This part of the data set looks for a crystal among 14 crystals of space group I-4 whose band gap is 0.63 eV, to within 0.09 eV. Candidates are calculated one after the other with HSE06 in VASP.

The following table lists the candidates together with their mean atomic masses, which were available beforehand.

```
candidate	mean atomic mass (u)
Zn2GaAgS4	54.57
Al4SeC2S	30.37
Mg2SiPbP4	50.97
Cu2ZnSnS4	54.93
Zn2InPN4	41.57
MgHgGe2As4	83.73
ZnAgAsO4	44.60
AlCd2CuSe4	78.90
GaCuHg2Te4	130.61
Be2SiGeAs4	52.30
SiSnPb2Sb4	131.03
AlCdAgHgTe4	119.78
CdCu2GeS4	55.05
AlAg2BSe4	71.18
```

Among crystals of space group I-4, earlier results indicate that a higher mean atomic mass mostly goes with a smaller band gap, so the search was steered by the mean atomic mass of each candidate.

The first candidate is Zn2GaAgS4, which gives 2.43 eV. Being above the target, this calls for a higher mean atomic mass. The next candidate is therefore GaCuHg2Te4, whose mean atomic mass of 130.61 u leads to 0.56 eV. That result matches the target of 0.63 eV, so this crystal is the one that was sought.